The question is which of 16 films that contain oxygen has a surface energy of 2.027 J/m², within 0.060 J/m². The surface energy is calculated with rigid-ion Morse in LAMMPS 22 Jul 2025, one candidate at a time. Earlier calculations give the mean nearest-neighbour distance of every candidate, listed below.

| candidate | crystal structure | film | mean nearest-neighbour distance (Å) |
|---|---|---|---|
| MgSnO3(0001) | R-3 | 18.6 Å | 2.01 |
| Al2SiGeO7(010) | Cm | 7.8 Å | 1.70 |
| Mg5ZnO6(100) | C2/m | 6.4 Å | 2.11 |
| TiO2(001) | I4_1/amd | 4.8 Å | 1.92 |
| BaSrTiO4(100) | I4mm | 3.9 Å | 2.12 |
| TiZnO3(0001) | R-3 | 18.4 Å | 1.92 |
| ZrTiO4(100) | I-4m2 | 5.8 Å | 1.90 |
| MgO(110) | rock salt | 15.0 Å | 2.09 |
| Ca4ZnO5(110) | I4/m | 5.3 Å | 2.24 |
| GeO2(001) | Pbcn | 4.8 Å | 1.72 |
| SrO(001) | rock salt | 15.4 Å | 2.57 |
| SiO2(0001) | P3_221 | 7.4 Å | 1.54 |
| Sr2TiSnO6(100) | P4/mbm | 11.3 Å | 2.05 |
| LiScO2(001) | P4_12_12 | 8.2 Å | 1.98 |
| ZrO2(110) | I4_1/amd | 5.6 Å | 2.02 |
| GeSnO4(010) | P2_1/c | 5.0 Å | 1.80 |

For films that contain oxygen, earlier results suggest that a larger mean nearest-neighbour distance usually comes with a lower surface energy, so the choice follows that trend.

First up is MgSnO3(0001), which gives 0.982 J/m².

With the last result too low, SiO2(0001) follows (mean nearest-neighbour distance 1.54 Å, which is smaller), and it gives 2.563 J/m².

Drawing a straight line through the last two points, the target sits near a mean nearest-neighbour distance of 1.70 Å. The closest remaining candidate is Al2SiGeO7(010) at 1.70 Å, which gives 2.412 J/m².

Too high. Moving to a larger mean nearest-neighbour distance, the next candidate is GeSnO4(010) at 1.80 Å, giving 1.994 J/m².

Close enough: this is the crystal that was wanted.